Screening films that contain tellurium by ionisation energy

Goal: among 16 films that contain tellurium, find one with an ionisation energy of 6.1 eV, within 0.1 eV. Ionisation energy is calculated one candidate at a time with r2SCAN in VASP. Before this step, each structure was relaxed with PBEsol.

Band gap of the candidates, from earlier calculations:

| candidate | crystal structure | film | band gap (eV) |
|---|---|---|---|
| SnTe2(001) | Pa-3 | 7.5 Å | 0.7 |
| Ge3TeSeS(010) | Cm | 4.0 Å | 1.2 |
| GeTe(11-20) | R3m | 8.3 Å | 0.7 |
| MgCd4Te3Se2(100) | I-4m2 | 9.0 Å | 1.9 |
| Cd2HgTe2Se(11-20) | P3m1 | 6.7 Å | 1.6 |
| CuBiTeO(100) | P4/nmm | 8.0 Å | 0.2 |
| Pb3TeSeS(110) | I4mm | 9.3 Å | 0.9 |
| MgZnHg3Te5(100) | Imm2 | 9.1 Å | 1.3 |
| Cd5TeSe2S2(100) | Imm2 | 6.4 Å | 2.0 |
| TeO2(001) | P4_12_12 | 9.3 Å | 2.7 |
| MgTe(10-10) | wurtzite | 7.9 Å | 3.1 |
| Na3PTeS3(001) | – | 14 Å, Te at the surface | 2.0 |
| Pb5Te3Se2(010) | C2/m | 12.6 Å | 1.2 |
| Bi2Sb2Te5Se(010) | Cm | 8.6 Å | 0.8 |
| GeSnTeS(11-20) | R3m | 6.2 Å | 0.5 |
| ZrGeTe4(110) | Cmc2_1 | 3.8 Å | 1.3 |

Earlier results for films that contain tellurium show that a larger band gap mostly comes with a higher ionisation energy. This guides the choice of candidate.

The first crystal calculated is GeSnTeS(11-20), with an ionisation energy of 4.5 eV.

The result is below target, so Cd5TeSe2S2(100), with a larger band gap of 2.0 eV, is next. It gives 5.9 eV.

This lies below the target. A crystal with a larger band gap is tried next: TeO2(001), at 2.7 eV. The result is 5.4 eV.

TeO2(001) moves away from the target despite its band gap. The rule of thumb is only rough. Result too low. Next candidate MgTe(10-10), band gap 3.1 eV, larger than before. Result 6.2 eV.

That matches the target of 6.1 eV, so this crystal is the answer. Search closed after four runs.